The question is at which biaxial strain in the (0001) plane the mean nearest-neighbour distance of Sc4AlN5 (R-3m) reaches 2.1928 Å, within 0.0020 Å. Calculations with LDA in CP2K answer it. Calculations are available only at 0, +1, +2 and +3 %, so the answer must be chosen from these settings.

At 0 %, the starting point, the result is 2.1679 Å.

The value so far is too low. Since stretching a crystal usually moves its atoms apart, the next run uses +1 %, which gives 2.1797 Å.

A straight line through the last two runs reaches the target near +2.1 %. The nearest available setting, +2 %, gives 2.1917 Å.

This meets the target of 2.1928 Å within the tolerance, and no further runs are needed.